Question: which of 16 point defects in crystals that contain gallium has a change in volume per atom of 1.0 %, within 0.1 %? The change in volume per atom is calculated with PBE+D3(BJ) in GPAW 26.7.0, one candidate at a time. Each candidate has a known distance to the site's neighbours from earlier work. The values are these:

```json
[
  {"candidate": "Ga8Se5S3", "crystal structure": "P3m1", "defect": "Zn-doped, cell of 48 atoms", "mean distance to neighbours (Å)": 2.429},
  {"candidate": "Ga2In2TeSe3", "crystal structure": "P3m1", "defect": "Sn-doped, cell of 32 atoms", "mean distance to neighbours (Å)": 2.760},
  {"candidate": "Ga4Se3S", "crystal structure": "P3m1", "defect": "Bi-doped, +2% biaxial strain in the (0001) plane, cell of 32 atoms", "mean distance to neighbours (Å)": 2.699},
  {"candidate": "Ga3InSe3S", "crystal structure": "P3m1", "defect": "I-doped, cell of 32 atoms", "mean distance to neighbours (Å)": 2.841},
  {"candidate": "Ga3InTe2Se2", "crystal structure": "P3m1", "defect": "12.5% As", "mean distance to neighbours (Å)": 2.485},
  {"candidate": "GaSe", "crystal structure": "P6_3/mmc", "defect": "Br-doped, +2.4% biaxial strain in the (0001) plane, cell of 32 atoms", "mean distance to neighbours (Å)": 2.678},
  {"candidate": "GaCuSb2Te5", "crystal structure": "P3m1", "defect": "I-doped, cell of 36 atoms", "mean distance to neighbours (Å)": 3.164},
  {"candidate": "Ga2TeS", "crystal structure": "P-6m2", "defect": "25% Zn, +1.5% biaxial strain in the (0001) plane", "mean distance to neighbours (Å)": 2.544},
  {"candidate": "Ga8Se7S", "crystal structure": "Cm", "defect": "Ge-doped, cell of 32 atoms", "mean distance to neighbours (Å)": 2.504},
  {"candidate": "Ga7InSe8", "crystal structure": "Pm", "defect": "6.25% Cl", "mean distance to neighbours (Å)": 2.753},
  {"candidate": "GaInTeSe", "crystal structure": "R3m", "defect": "25% Hg, −2.4% biaxial strain in the (0001) plane", "mean distance to neighbours (Å)": 2.662},
  {"candidate": "GaIn3TeSe3", "crystal structure": "P3m1", "defect": "Hg-doped, cell of 32 atoms", "mean distance to neighbours (Å)": 2.834},
  {"candidate": "Ga3InSe4", "crystal structure": "P3m1", "defect": "Ge-doped, cell of 32 atoms", "mean distance to neighbours (Å)": 2.547},
  {"candidate": "GaIn3Se4", "crystal structure": "P3m1", "defect": "Te-doped, cell of 32 atoms", "mean distance to neighbours (Å)": 2.795},
  {"candidate": "Ga2TeSe", "crystal structure": "P3m1", "defect": "12.5% Zn", "mean distance to neighbours (Å)": 2.548},
  {"candidate": "Ga2In6Se5S3", "crystal structure": "Pm", "defect": "20% Br", "mean distance to neighbours (Å)": 2.812}
]
```

Earlier results for point defects in crystals that contain gallium show a trend. Those with a larger distance to the site's neighbours mostly have a larger change in volume per atom. This guides the choice.

Start with Ge-doped Ga3InSe4. Result: 0.5 %. Too low. Next comes a crystal with a larger distance to the site's neighbours, GaInTeSe with 25% Hg (2.662 Å). Result: −2.9 %. For GaInTeSe with 25% Hg the value went the wrong way. The rule of thumb failed here. The distance to the site's neighbours is not the only factor. The search continues. Since the result is too low, the next candidate has a larger distance to the site's neighbours. This is I-doped GaCuSb2Te5, with 3.164 Å. Its result: 1.3 %. The result is above the target. So the next pick is I-doped Ga3InSe3S, with a smaller distance to the site's neighbours of 2.841 Å. It gives 1.9 %. The result for I-doped Ga3InSe3S moved away from the target. This goes against the rule of thumb. So the distance to the site's neighbours is not all that counts. The search goes on. Since the result is too high, the next candidate has a smaller distance to the site's neighbours. This is Bi-doped Ga4Se3S, with 2.699 Å. Its result: 0.9 %. This is the crystal that was sought.